### Selection of crystals that contain tungsten with a given formation energy

The aim is to find, among 17 crystals that contain tungsten, one with a formation energy of −2.40 eV/atom within 0.10 eV/atom. Candidates are calculated one after the other with PBEsol in the unnamed plane-wave code.

Earlier calculations give the volume per atom for every candidate, as shown in the following table.

| candidate | volume per atom (Å³) |
|---|---|
| WMoN (R3m) | 11.829 |
| Ti2WSi6 (C222) | 13.572 |
| AlCu2W (P4/mmm) | 12.986 |
| AgW2 (CdI2 type) | 15.906 |
| LiEuHfWO6 (F-43m) | 12.650 |
| Ti3Cu2W (P4/mmm) | 14.575 |
| WO2 (P4_2/mnm) | 10.929 |
| AlWO4 (P2_1/c) | 10.111 |
| TaWO4 (P-42_1m) | 11.356 |
| WMoB (P3m1) | 12.682 |
| VWN (R3m) | 11.100 |
| TaRuWC (P-6m2) | 13.109 |
| RuW (R-3m) | 14.604 |
| TiW3 (Cmmm) | 15.665 |
| TaAl4W (P4/mmm) | 15.634 |
| TaW7 (P-4m2) | 16.146 |
| W2MoSi5Ge (Cm) | 13.587 |

For crystals that contain tungsten, earlier results indicate that the formation energy is mostly higher where the volume per atom is larger. The choice of candidates follows this. For the first candidate, TiW3, the formation energy comes out as −0.04 eV/atom. Being above the target, this calls for a smaller volume per atom. VWN, at 11.100 Å³, gives −0.59 eV/atom. This lies above the target. With its smaller volume per atom of 10.111 Å³, AlWO4 is calculated next and gives −2.43 eV/atom. This crystal meets the target of −2.40 eV/atom within the tolerance, and the search stops.